Searching over the strain along [0001] under uniaxial stress for a target volume per atom in CdSnPb2Se4 (R3m)

We look for the strain along [0001] under uniaxial stress that brings the volume per atom of CdSnPb2Se4 (R3m) to 26.347 Å³, with a tolerance of 0.010 Å³, using PBEsol calculations in the unnamed code. Calculations are possible at -1.6, -0.8, 0, +0.8 and +1.6 %, but not at any setting in between.

At 0 %, the first calculation gives 26.290 Å³. At this stage the value is too low. We know that stretching a crystal usually gives it more volume, so we move to +1.6 % and obtain 26.417 Å³. A linear estimate from the last two runs puts the target at about +0.72 %. The nearest setting we can use is +0.8 %, giving 26.353 Å³. This result is close enough to the target, so no further runs are needed.